Screening of crystals that contain sodium for a prescribed minimum direct gap

Sought is the crystal among 10 crystals that contain sodium with a minimum direct gap of 1.705 eV, within 0.060 eV. The minimum direct gap is calculated one candidate at a time with revTPSS in VASP. Structures relaxed beforehand with PBE were used. The mean atomic mass, already known for each candidate, is listed below.

```
candidate	mean atomic mass (u)
NaZr2BiO6 (P4mm)	51.04
NaBiS2 (R-3m)	74.02
NaAg4I5 (C2/m)	108.90
NaBiCl2F2 (P4mm)	56.81
NaS (P-62m)	27.52
NaAg4Br5 (C2/m)	85.40
Na2Hf2O5 (P4/mmm)	53.66
NaBiI2F2 (P4mm)	87.29
NaAuBr3 (C2/m)	91.93
NaYF4 (R-3m)	31.31
```

In choosing among the candidates, use is made of the observation that, for crystals that contain sodium, a higher mean atomic mass mostly goes with a smaller minimum direct gap.

First, NaBiCl2F2 is calculated. Its minimum direct gap is 2.890 eV. Too high. A higher mean atomic mass is chosen next, that of NaAg4Br5 (85.40 u), which yields 1.359 eV. A straight line through the last two results puts the target at a mean atomic mass of about 78.94 u. NaBiS2 comes nearest among those left (74.02 u) and gives 1.706 eV. The search among the crystals ends here, since this one fulfils the condition.